The aim is to find the pressure at which SrCaSn2O6 (Fm-3m) has a volume per atom of 13.4 Å³ within 0.1 Å³, using revTPSS calculations in VASP. Runs are available only at 0, 2.5, 5 and 7.5 GPa.

Run 1 at 5 GPa: 13.0 Å³. The result so far is too low. Since pressure lowers the volume per atom, the next run uses 2.5 GPa, which gives 13.2 Å³.

A linear estimate from the last two runs puts the target near 0.0 GPa. The closest setting available is 0 GPa, and it yields 13.4 Å³. The result matches the target of 13.4 Å³ within the tolerance, so the search stops after three runs.